## The film height of MoSe2 (single layer) as a function of biaxial strain in its plane

Using PBEsol in VASP, we search for the biaxial strain in its plane that gives MoSe2 (single layer) a film height of 3.698 Å, within a tolerance of 0.004 Å. Keep in mind that the runs are limited to -1.5, 0, +1.5 and +3 %.

Starting at 0 %, we obtain 3.726 Å.

Too high so far. A second run at +1.5 %, to learn the direction, gives 3.700 Å.

This lands close enough to 3.698 Å, and we stop.